The question addressed here is which strain along [001] under uniaxial stress gives HfTi2CN2 (I4/mmm) a volume per atom of 10.371 Å³, to within 0.010 Å³. Runs are carried out with r2SCAN in the unnamed plane-wave code. Only the settings -4.5, -3, -1.5 and 0 % are available for these runs.

Starting at 0 % yields 10.562 Å³. It is known that stretching a crystal usually gives it more volume. With the present value too high, the search therefore moves to −3 %, which returns 10.367 Å³. That lies within tolerance of the target of 10.371 Å³, and the search stops after two runs.